This search looks for a crystal among 11 crystals that contain silicon whose minimum direct gap comes to 4.97 eV, to within 0.30 eV. Each is calculated in turn with G0W0@PBEsol in VASP. Structures were relaxed beforehand with PBEsol.

Known mean atomic mass for each candidate:

```
candidate     structure  mean atomic mass (u)
SiGeN2O              Cm                 28.95
TiPdSi     half-Heusler                 60.79
Si2Ge              C2/m                 42.93
Cs2SiF6           Fm-3m                 45.32
SiGe               R-3m                 50.36
ZrSiO4            P-4m2                 30.55
In2Si2O7           C2/m                 36.16
BaSiO3             Amm2                 42.68
YScSi2O7             C2                 27.46
HfSi3O8            Cmmm                 32.56
SiO2             P3_221                 20.03
```

Among crystals that contain silicon, earlier results link a higher mean atomic mass to a smaller minimum direct gap in most cases. The search uses this to pick the next candidate.

First candidate: SiGeN2O. Minimum direct gap: 6.04 eV. Result too high. Next candidate HfSi3O8, mean atomic mass 32.56 u, higher than before. Result 5.60 eV. A straight line through the last two results puts the target at a mean atomic mass of about 37.73 u. Closest remaining: In2Si2O7 (36.16 u), giving 5.00 eV. Match found after three runs: this is the crystal that was sought.